A series of PBE+D3(BJ) calculations in VASP was undertaken to establish the share of Se replaced by Te at which the density of states near the Fermi level of Hf2Sn2Se5S3 (Pm) lies within 0.006 states/eV per atom of 0.215 states/eV per atom. The runs are restricted to 20, 60, 80 and 100 %, and no other settings are available.

The initial run was made at 80 % and produced 0.303 states/eV per atom.

To determine the direction of change, given that the value is too high, a second run was made at 20 %. It produced 0.211 states/eV per atom. The result is within the tolerance, so no further runs are required.